Goal: find the biaxial strain in the (100) plane at which the minimum direct gap of HfWO5 (C2) equals 2.26 eV to within 0.01 eV. Method: PBEsol calculations in VASP. For this question, the set of allowed settings is fixed: 0, +1.2, +2.4 and +3.6 %.

We start at 0 %. The result is 2.46 eV. The result of the first run, made at the edge of the range of settings, was above the target. This leaves settings on one side only. Of these, +2.4 % is run next, with the result 2.32 eV. A straight line through the last two runs reaches the target at about +3.4 %. The nearest available setting is +3.6 %, and it gives 2.26 eV. The result meets the target of 2.26 eV within the tolerance. The search stops here.